Using PBE in VASP, we searched for the biaxial strain in the (10-10) plane at which MgO (wurtzite) has a mean nearest-neighbour distance of 1.984 Å, within 0.001 Å. Only -2, -1, 0, +1 and +2 % are available as settings for the runs.

A first calculation at 0 % yields 1.990 Å.

The current result is too high. Because stretching a crystal usually moves its atoms apart, the search moved to -2 %, which gave 1.977 Å.

A straight line through the last two runs points to about -0.9 %. The run at -1 %, the nearest setting, gives 1.983 Å.

The search stops here, since the result matches 1.984 Å within the tolerance.